## Selecting from crystals with the rock-salt structure that contain tellurium by mean nearest-neighbour distance

Calculations with SevenNet-0 in SevenNet 0.13.0, done for one candidate at a time, are used to find which of 10 crystals with the rock-salt structure that contain tellurium has a mean nearest-neighbour distance of 3.204 Å, within 0.010 Å. Known values of mean atomic mass for all candidates:

| candidate | mean atomic mass (u) |
|---|---|
| LaTe | 133 |
| GeTe | 100 |
| CdTe | 120 |
| InTe | 121 |
| SrTe | 108 |
| SnTe | 123 |
| MgTe | 76 |
| PbTe | 167 |
| YbTe | 150 |
| BaTe | 132 |

For crystals with the rock-salt structure that contain tellurium, earlier results point to a trend: a higher mean atomic mass mostly comes with a larger mean nearest-neighbour distance. The choice of candidates follows it.

A first calculation, for BaTe, yields a mean nearest-neighbour distance of 3.538 Å.

This is too high, so a crystal with a lower mean atomic mass comes next: MgTe, whose mean atomic mass is 76 u. It gives 2.988 Å.

Linear estimate from the last two results: a mean atomic mass of about 98 u. Nearest among those left is GeTe with 100 u. Its result is 3.004 Å.

For SnTe, chosen for its higher mean atomic mass of 123 u after a result that was too low, the calculation gives 3.205 Å.

This is the crystal that was looked for, and the search ends here.